Which of 14 crystals that contain caesium has an effective hole mass of 0.787 mₑ, within 0.100 mₑ? I calculate the effective hole mass with r2SCAN in the unnamed plane-wave code, one candidate at a time. The table gives the band gap of each candidate, taken from earlier calculations.

| candidate | band gap (eV) |
|---|---|
| CsCaBr3 (P6_3/mmc) | 4.81 |
| Cs2PtClF5 (I4mm) | 2.87 |
| CsRbPb2Cl6 (Pmn2_1) | 3.67 |
| CsRb3Pb4Br12 (Pm) | 3.23 |
| Cs3RbPb4Br12 (Pm) | 3.26 |
| CsBaBr3 (Pnma) | 5.02 |
| Cs3RbF4 (Pm-3m) | 6.00 |
| Cs3Sn2PbBr9 (P-3m1) | 1.06 |
| CsRbPb2I6 (Pmn2_1) | 2.85 |
| Cs2Ge2O3 (R-3m) | 1.45 |
| Cs2RbSn3I9 (P-3m1) | 0.45 |
| CsPbF3 (cubic perovskite) | 3.18 |
| CsSb4F13 (I-4) | 5.22 |
| CsFeS2 (Immm) | 1.36 |

I choose the next candidate using a trend seen earlier for crystals that contain caesium: where the band gap is larger, the effective hole mass is mostly larger as well. For Cs3Sn2PbBr9, the first candidate, the effective hole mass comes out as 0.098 mₑ. Since this falls short, the next candidate should have a larger band gap. I choose Cs2Ge2O3, at 1.45 eV, and get 0.307 mₑ. A straight line through the last two results puts the target at a band gap of about 2.35 eV. Of the candidates left, CsRbPb2I6 comes nearest, with 2.85 eV, and it gives 0.922 mₑ. No untried candidate has a band gap in the window from 1.45 eV to 2.85 eV, which is where the results and the search rule point. I therefore end the search after three runs. The nearest value came from CsRbPb2I6: 0.922 mₑ.